The task was to find the strain along [11-20] under uniaxial stress that brought the volume per atom of InGaZnO4 (R3m) to 12.28 Å³, within 0.01 Å³. Each run was a MACE-MPA-0 calculation done in MACE. We could only run calculations at -1, 0, +1 and +2 %, so we limited the search to these settings.

At 0 %, the first calculation gave 12.21 Å³.

We were too low at this stage. Since stretching a crystal usually gives it more volume, we moved to +2 %, on the side that should correct this. That run gave 12.28 Å³.

This was within the tolerance, so the search stopped here.